Which of these 11 films that contain calcium has an ionisation energy of 2.95 eV, give or take 0.20 eV? One candidate at a time, LDA calculations in SIESTA 5.4.2 answer that. Here is the band gap for each candidate, taken from earlier calculations:

```json
[
  {"candidate": "CaPbTeS(11-20)", "crystal structure": "–", "film": "9 Å, S at the surface", "band gap (eV)": 1.446},
  {"candidate": "Sr2Ca3Cl10(001)", "crystal structure": "–", "film": "10 Å, Sr at the surface", "band gap (eV)": 4.983},
  {"candidate": "CaSiGe(11-20)", "crystal structure": "R3m", "film": "9.7 Å", "band gap (eV)": 0.148},
  {"candidate": "CaH2(110)", "crystal structure": "fluorite", "film": "5.7 Å", "band gap (eV)": 1.087},
  {"candidate": "CaSO4(001)", "crystal structure": "Cmcm", "film": "10.5 Å", "band gap (eV)": 5.799},
  {"candidate": "CaPbTe2(11-20)", "crystal structure": "–", "film": "9 Å, Te at the surface", "band gap (eV)": 1.426},
  {"candidate": "CaMgS2(10-10)", "crystal structure": "R-3m", "film": "6.7 Å", "band gap (eV)": 1.752},
  {"candidate": "Ca3Mg2Cl10(001)", "crystal structure": "–", "film": "10 Å, Mg at the surface", "band gap (eV)": 4.805},
  {"candidate": "Ca4SbPO(100)", "crystal structure": "I4mm", "film": "9.1 Å", "band gap (eV)": 0.635},
  {"candidate": "CaTe(110)", "crystal structure": "rock salt", "film": "15.6 Å", "band gap (eV)": 1.305},
  {"candidate": "CaZn2Sb2(11-20)", "crystal structure": "P-3m1", "film": "6.6 Å", "band gap (eV)": 0.448}
]
```

The choice is guided by a trend seen in earlier results for films that contain calcium: a larger band gap mostly goes with a higher ionisation energy. For Ca4SbPO(100), the first candidate, the calculation gives 2.45 eV. To bring the value up, CaTe(110) is next, as its band gap is larger (1.305 eV). The result is 4.17 eV. The last two results, joined by a straight line, reach the target at a band gap of about 0.830 eV. So next is CaH2(110), with 1.087 eV, giving 2.98 eV. So CaH2(110) does it, giving 2.98 eV, after three runs.